For ZnHgTeSe (R3m), the biaxial strain in the (0001) plane is sought at which the mean nearest-neighbour distance equals 2.5885 Å, with a tolerance of 0.0010 Å. The values are obtained from calculations with PBE in VASP 6.6.1. The set of permitted settings comprises -1.2, 0, +1.2 and +2.4 % and nothing beyond these.

The starting point is +1.2 %, which gives 2.5980 Å. The result so far is too high. The relation that stretching a crystal usually moves its atoms apart determines the side on which the search continues, and the calculation at 0 % yields 2.5883 Å.

The target is thereby reached within the tolerance, and the search closes after two runs. An interpolation between the runs indicates that exactly 2.5885 Å corresponds to about +0.02 %.